### Determination of the isotropic strain that sets the shortest interatomic distance of InAs (zinc blende)

Question: at which isotropic strain does the shortest interatomic distance of InAs (zinc blende) reach 2.777 Å, within 0.009 Å? Calculations with PBE in the unnamed plane-wave code are used to answer it. Runs are possible only at the following settings: 0, +1.74, +2.79 and +4.47 %.

The first run, at +4.47 %, gives 2.799 Å. +1.74 % is chosen next because the value so far is too high and stretching the lattice lengthens the bonds. It gives 2.725 Å. The runs at +1.74 % and +4.47 % lie on either side of the target. A run at +2.79 %, between them, yields 2.754 Å. No available setting meets the target. The neighbouring settings +2.79 % and +4.47 % give results on either side of 2.777 Å, both outside the tolerance. Closest is +4.47 %, with 2.799 Å. Linear interpolation between the two places the target at about +3.6 %.